This experiment searches 13 crystals that contain zinc for a formation energy of -2.18 eV/atom, with a tolerance of 0.07 eV/atom. The formation energy of each candidate is obtained separately with PBEsol in the unnamed plane-wave code. Below is the known mean atomic mass of every candidate.

```
candidate,structure,mean atomic mass (u)
Mn3ZnGe2,P6/mmm,62.6
Mg2ZnHgTe4,I-42m,103.1
Mg5Zn3S8,R3m,35.9
Zn2GeO3,P3m1,41.9
ZnCd3Se4,R-3m,89.8
MgZn2Cd3O6,P31m,49.0
HfZn3AlGa2,P1,77.3
ZnSiO3,R3c,28.3
Mn2ZnPd,P4/mmm,70.4
TiZnNi3SiO8,R3m,31.8
YZn2,cubic Laves,73.2
ZnSiAsP,I2_12_12_1,49.8
MgZnS2,I-42d,38.5
```

Earlier work on crystals that contain zinc shows that a higher mean atomic mass is mostly found together with a higher formation energy, and this is used to direct the search. The first candidate is Zn2GeO3, and its formation energy comes out at -1.18 eV/atom. This is too high, so a crystal with a lower mean atomic mass is taken next: TiZnNi3SiO8, with 31.8 u. It gives -1.72 eV/atom. The result exceeds the target. The next candidate therefore has a lower mean atomic mass: ZnSiO3 (28.3 u), which gives -2.15 eV/atom. ZnSiO3 meets the target of -2.18 eV/atom with -2.15 eV/atom, after three runs.